The goal is to find, among 8 crystals of space group Imm2 that contain sulfur, a crystal with a volume per atom of 20.648 Å³. A deviation of 0.200 Å³ is accepted. The volume per atom of each candidate is computed separately with Stillinger-Weber in LAMMPS 22 Jul 2025.

Below, the candidates are listed with their known mean atomic mass.

| candidate | mean atomic mass (u) |
|---|---|
| CdHg4S5 | 107.5 |
| Cd5Te2Se2S | 100.7 |
| Hg5TeSe3S | 140.0 |
| Hg5SeS4 | 121.0 |
| Hg5Te2Se2S | 144.8 |
| Zn5SeS4 | 53.4 |
| Cd2HgSe2S | 102.6 |
| Zn5Te2Se2S | 77.2 |

For crystals of space group Imm2 that contain sulfur, earlier results link the mean atomic mass and the volume per atom. Where the mean atomic mass is higher, the volume per atom is mostly larger. This guides the selection.

The search begins with Hg5Te2Se2S, which gives a volume per atom of 29.589 Å³.

The value is above the target. The next candidate needs a lower mean atomic mass. Zn5SeS4 has 53.4 u and gives 20.512 Å³.

This crystal fulfils the target of 20.648 Å³. The search is complete.